For ZrHf4C2N3 (Imm2), we look for the biaxial strain in the (001) plane at which the volume per atom comes to 11.98 Å³ within 0.02 Å³. All runs use PBE and are done in VASP. Runs can be done at -1, -0.5, 0, +0.5 and +1 %, but not at any setting in between or beyond.

A first calculation at 0 % yields 12.14 Å³. The current result is too high. Given that stretching a crystal usually gives it more volume, the setting -0.5 % is the sensible next step, and it yields 12.05 Å³. From a straight line through the two latest results, the target should be reached at about -0.89 %. Running at -1 %, the nearest option, gives 11.97 Å³. That is close enough to the target of 11.98 Å³, so the search ends after three runs.